The task is to find, among 11 crystals that contain aluminium, a crystal whose minimum direct gap is 0.732 eV, allowing a deviation of 0.100 eV. We calculate the candidates one after another with PBEsol in Elk. It should be mentioned that the crystal structures were taken from an earlier relaxation with PBE.

The following table lists the known mean atomic mass of each crystal.

| candidate | mean atomic mass (u) |
|---|---|
| AlF3 (ReO3 type) | 21 |
| LaAlO3 (cubic perovskite) | 43 |
| AlIn2SbP2 (I-4m2) | 73 |
| AlBSbAs (P3m1) | 59 |
| ScAlN2 (P4/mmm) | 25 |
| GaAlN2 (P3m1) | 31 |
| InAlN2 (P3m1) | 42 |
| AlInP2 (P-4m2) | 51 |
| InAlN2 (P-4m2) | 42 |
| InAlSb2 (P-4m2) | 96 |
| InAlN2 (P-6m2) | 42 |

Within crystals that contain aluminium, earlier results show that the minimum direct gap is mostly smaller when the mean atomic mass is higher. This observation guides the choice that follows. Our starting candidate is InAlN2 (P-6m2), whose minimum direct gap is found to be 1.080 eV. Because this is too high, the next run is for LaAlO3, a crystal with a higher mean atomic mass (43 u). It yields 3.525 eV. The result for LaAlO3 has moved away from the target, contrary to the rule of thumb. This shows that the mean atomic mass is not the only factor that matters. Since the value is too high, the next candidate should have a higher mean atomic mass. We take AlIn2SbP2 (73 u) and find 0.182 eV. From a straight line through the last two results we estimate a mean atomic mass of about 68 u. The best match among the remaining crystals is AlBSbAs (59 u), for which we find 0.785 eV. Its value matches the target of 0.732 eV within the tolerance, so this crystal is the one we sought.